This section asks which pressure gives SiGeO4 (C2) a change in volume per atom of -11.29 %, within 0.70 %, and answers it with MACE-MPA-0 calculations in MACE. Calculations can be done at 3, 6, 9 and 12 GPa and at no other setting.

The first run, at 9 GPa, gives -22.36 %. This is too low, and one run does not show which way to go, so a second run is made at 12 GPa. It gives -25.63 %. The wrong direction was taken in the last step, so 6 GPa, on the other side, is tried next. It yields -17.88 %. The last two runs, joined by a straight line, point to about 0.9 GPa. At 3 GPa, the nearest setting available, the result is -11.30 %. This is within the tolerance, and the search ends.